Finding the biaxial strain in the (001) plane that gives Ba2HfTiO6 (P4/mmm) a set band gap

Task: find the biaxial strain in the (001) plane at which the band gap of Ba2HfTiO6 (P4/mmm) reaches 2.29 eV within 0.01 eV, using PBE+U calculations in VASP. Before these calculations, the structures were relaxed using PBEsol. Runs are possible only at 0, +1.2, +2.4 and +3.6 %.

First, at +2.4 %, the result is 2.23 eV. Too low, so a probe at 0 % follows and gives 2.35 eV. A linear estimate puts the target at about +1.2 %, so +1.2 % is next and gives 2.29 eV. The target of 2.29 eV is met within the tolerance, and the search stops here.